This run series determines the pressure at which the Poisson's ratio of ZrN (rock salt) reaches 0.2588, within 0.0006. Each run is a PBEsol calculation in VASP. The available settings are limited to 0, 2.5, 5 and 10 GPa.

At 0 GPa, the first run gives 0.2554. With 5 GPa, the second run gives 0.2620. It is chosen because the first run, made at the end of the range, gave a value that is too low. Only one side of the range was left to search. The last two results define a straight line. This line meets the target at about 2.6 GPa. The next run uses the nearest setting, 2.5 GPa, and gives 0.2588. The target of 0.2588 is reached within the tolerance. The search stops after three runs.